Which of 10 films with (100) faces has an ionisation energy of 5.83 eV, within 0.05 eV? We calculate the ionisation energy with PBEsol in Quantum ESPRESSO 7.5, one candidate at a time. The table below lists the band gap of each candidate, taken from earlier calculations.

<table>
<tr><th>candidate</th><th>crystal structure</th><th>film</th><th>band gap (eV)</th></tr>
<tr><td>Sc2AlIn2N5(100)</td><td>–</td><td>9 Å, Al at the surface</td><td>0.221</td></tr>
<tr><td>AlNO4(100)</td><td>P2_1</td><td>7.8 Å</td><td>2.244</td></tr>
<tr><td>YAlO3(100)</td><td>Pnma</td><td>5.3 Å</td><td>3.286</td></tr>
<tr><td>NaNO2(100)</td><td>Imm2</td><td>3.5 Å</td><td>2.829</td></tr>
<tr><td>Ga5Sb3As2(100)</td><td>–</td><td>8 Å, As at the surface</td><td>0.708</td></tr>
<tr><td>KLaC2O6(100)</td><td>Pmn2_1</td><td>10.2 Å</td><td>3.593</td></tr>
<tr><td>Si5Ge(100)</td><td>I-4m2</td><td>5.8 Å, H-capped</td><td>1.372</td></tr>
<tr><td>MgZn2Te2Se(100)</td><td>Imm2</td><td>8.5 Å</td><td>1.980</td></tr>
<tr><td>Y2Sc3N5(100)</td><td>C2/m</td><td>19.0 Å</td><td>0.306</td></tr>
<tr><td>Pb4TeSe3(100)</td><td>C2/m</td><td>7.1 Å</td><td>0.243</td></tr>
</table>

For films with (100) faces, earlier results suggest that a larger band gap usually goes with a higher ionisation energy. This helps us decide which candidate to try. First up is MgZn2Te2Se(100), for which we obtain 5.45 eV. We are below the target, so we go to NaNO2(100), whose band gap of 2.829 eV is larger. This gives 5.74 eV. From a linear estimate through the last two points, the target lay near a band gap of 3.092 eV. The nearest candidate left was YAlO3(100), with 3.286 eV. Its result was 5.80 eV. This crystal matches the target closely enough, and the search is complete.